**Finding the strain along [100] under uniaxial stress that gives Al2Ga2As3P (Cm) a chosen transverse strain**

At which strain along [100] under uniaxial stress does Al2Ga2As3P (Cm) reach a transverse strain of −0.456 %, within 0.050 %? We determine this by GFN1-xTB calculations with tblite. The runs can only be carried out at the following settings: -2, -1, +1 and +2 %.

The starting point is −2 %, with a result of 0.509 %. Known from physics: a crystal that is stretched in one direction usually shrinks across it. With the current value too high, the search moves to +1 % and obtains −0.237 %.

From a linear estimate through the two most recent runs, the target should lie at about +1.9 %. The next run is at +2 %, the nearest available setting, and gives −0.460 %. This lies within the tolerance around the target of −0.456 %, so the search ends after three runs.